# Search over biaxial strain in the plane normal to [001] for a target energy above the undeformed crystal of BeTe (zinc blende)

This section determines the biaxial strain in the plane normal to [001] for which BeTe (zinc blende) has an energy above the undeformed crystal of 3.4 meV/atom, with a tolerance of 0.6 meV/atom. The calculations were done with the unnamed plane-wave code at the r2SCAN level. Only the settings +0.5, +1, +1.5, +2, +2.5 and +3 % can be run.

A first calculation at +1 % yields 1.5 meV/atom.

Given that the present value is too low and that the energy rises as the crystal is deformed further, the appropriate next setting is +2.5 %. It gives 9.2 meV/atom.

The target lies between the results at +1 % and +2.5 %, so the next run is at +2 %, between them. It gives 5.9 meV/atom.

The runs at +1 % and +2 % enclose the target. The intermediate setting +1.5 % gives 3.4 meV/atom.

This is within the tolerance, and the search ends.

All runs are summarised below in the order of execution.

<table>
<tr><th>strain (%)</th><th>energy above the undeformed crystal (meV/atom)</th></tr>
<tr><td>1</td><td>1.5</td></tr>
<tr><td>2.5</td><td>9.2</td></tr>
<tr><td>2</td><td>5.9</td></tr>
<tr><td>1.5</td><td>3.4</td></tr>
</table>